Calculations with PET-OMAD-S in UPET determine at which share of Ir replaced by Cu the bulk modulus of Ir (fcc) reaches 385.77 GPa within 10.00 GPa. Computations were restricted to 0, 25, 50, 75 and 100 %.

Starting at 50 %, the result is 234.36 GPa.

This is too low, and one run does not show which way to go, so a second run is made at 0 %. It gives 385.71 GPa.

The result matches the target of 385.77 GPa within tolerance, and no further runs are needed.